Tuning the density of PbSe (rock salt) through the pressure

The question addressed by these PET-OMAD-S calculations in UPET 0.3.1 is at which pressure the density of PbSe (rock salt) equals 9.46 g/cm³, within a tolerance of 0.06 g/cm³. Only the settings 0, 2, 4, 6 and 8 GPa were available for the runs.

The search begins at 0 GPa, with a result of 8.36 g/cm³. At this point the result is too low. It is known that pressure raises the density. This points the search toward 4 GPa, where the value is 8.98 g/cm³. From the last two runs, a linear estimate puts the target at about 7.1 GPa. The closest setting available is 8 GPa, and there the result is 9.46 g/cm³. This meets the target of 9.46 g/cm³ within the tolerance, so the search stops after three runs.